Screening crystals of three elements for a target entropy at 298 K

The search covers 10 crystals of three elements. The target is an entropy at 298 K of 45.17 J/(K·mol of atoms) with a tolerance of 0.80 J/(K·mol of atoms), and each candidate is calculated singly with PET-OMAD-S in UPET 0.3.1. The starting point is the mean nearest-neighbour distance of each candidate, taken from earlier calculations. The table lists them.

| candidate | mean nearest-neighbour distance (Å) |
|---|---|
| SrGa2H2 (P-3m1) | 1.8670 |
| SrCaO2 (P4/mmm) | 2.4804 |
| NaLaS2 (R-3m) | 2.9021 |
| TiNbN2 (P-6m2) | 2.1411 |
| OsAsS (P2_1/c) | 2.3429 |
| LiAl2Pt (Heusler) | 2.6141 |
| Sr4Te3Se (Pm-3m) | 3.2550 |
| MgCd2Te3 (P3m1) | 2.8021 |
| TaWN (P4/nmm) | 2.1831 |
| BaLiP (P6_3/mmc) | 2.8426 |

Earlier results for crystals of three elements show that a larger mean nearest-neighbour distance mostly goes with a higher entropy at 298 K. This trend guides the choice of candidates. First, SrGa2H2 is examined. Its entropy at 298 K is 24.90 J/(K·mol of atoms). The value falls short of the target, so the search moves to a larger mean nearest-neighbour distance. The next candidate, MgCd2Te3, has 2.8021 Å. It yields 45.03 J/(K·mol of atoms). This crystal is therefore the one sought, and the search ends.